# Screening crystals that contain palladium by volume per atom

Which of 10 crystals that contain palladium has a volume per atom of 19.85 Å³, within 0.20 Å³? We calculate the volume per atom for one candidate at a time, using PBE+D3(BJ) in the unnamed code. The table below gives the mean atomic mass of each candidate, which is known in advance.

| candidate | structure | mean atomic mass (u) |
|---|---|---|
| Ti2AlPd3Cl2 | I-4m2 | 64 |
| Ta2PdP3F3 | Cm | 69 |
| PdPtCl4 | Pc | 74 |
| PdPtTe2Se2 | P2 | 119 |
| Hf2AlPd3Cl2 | I-4m2 | 97 |
| Ta2PdSe3S3 | Cm | 89 |
| PdPtSe4 | P2/m | 103 |
| Ta2PdSe5 | Cmcm | 108 |
| PdBi2 | I4/mmm | 175 |
| PdPtTe4 | P2/m | 135 |

Among crystals that contain palladium, a higher mean atomic mass has mostly gone with a larger volume per atom in earlier results. This helps us decide which candidate to try. We begin with Ti2AlPd3Cl2. Its volume per atom comes out as 18.31 Å³. The result falls short of the target. So we look for a higher mean atomic mass and take Ta2PdSe3S3, with 89 u. Its result is 19.95 Å³. We are now within the tolerance, so this is the crystal the search was meant to find.